# The biaxial strain in the (10-10) plane required for a target Fermi velocity of MoP (WC type)

Calculations with vdW-DF-cx in SIESTA are used to find the biaxial strain in the (10-10) plane that brings the Fermi velocity of MoP (WC type) to 6.219 ×10⁵ m/s, within 0.005 ×10⁵ m/s. Calculations are available only at the following settings: -3, -2, -1 and 0 %.

The first run, at 0 %, gives 6.233 ×10⁵ m/s. A value that is too high at an extreme setting leaves one direction open. The search moves to −1 %, which gives 6.221 ×10⁵ m/s. With this value inside the tolerance, the search is complete after two runs.